# On the biaxial strain in the (0001) plane required for a given band gap of GaInCu2O4 (P-3m1)

The question considered here is which biaxial strain in the (0001) plane gives GaInCu2O4 (P-3m1) a band gap of 0.687 eV, to within 0.009 eV. It is answered with PBEsol+U calculations carried out in Quantum ESPRESSO 7.5. The structures used here are those obtained from a previous relaxation with PBE. The set of settings at which calculations were possible is limited to -2.4, -1.2, 0, +1.2 and +2.4 %.

A first run is made at +1.2 %, giving 0.587 eV. As the value is too low and the direction of change is not yet known, a further calculation is performed at −1.2 %. It gives 0.683 eV. Since this agrees with the target of 0.687 eV to within the tolerance, the search concludes after two runs.